**Tuning the in-plane stress of ZnTe (wurtzite) by biaxial strain in the (10-10) plane**

For ZnTe (wurtzite), the in-plane stress should reach 1.199 GPa, give or take 0.200 GPa. The setting varied is the biaxial strain in the (10-10) plane, and each run uses PBEsol in VASP. Runs are available only at the following settings: -2.4, -1.2, +1.2 and +2.4 %.

A first run at +2.4 % yields 2.153 GPa. So far the result is too high. It is known that more stretching needs more tensile stress, which points the search toward -1.2 %. That run gives -1.178 GPa. Drawing a straight line through the last two results puts the target near +1.4 %. The closest setting on offer is +1.2 %, and it gives 1.114 GPa. That is within the tolerance, so the search ends here.

Here is the full list of runs, kept in the order in which they were made.

| strain (%) | in-plane stress (GPa) |
|---|---|
| 2.4 | 2.153 |
| -1.2 | -1.178 |
| 1.2 | 1.114 |